## Finding the share of Cd replaced by Mg that gives Cd4TeSeS2 (Pm) its wanted band gap

At which share of Cd replaced by Mg does the band gap of Cd4TeSeS2 (Pm) reach 0.87 eV, within 0.08 eV? Calculations with PBEsol in GPAW answer this. The available runs use 0, 12.5, 50, 87.5 and 100 %, and nothing lies in between.

The search begins at 0 %, which gives 0.15 eV. The search starts at the end of the available range, but the value there is too low. As a result, every remaining candidate lies on one side, and 12.5 % comes next. It yields 0.31 eV. A straight line through the last two runs reaches the target at about 56 %. The nearest available setting is 50 %, and it gives 0.85 eV. This lies within the tolerance, so the search stops after three runs.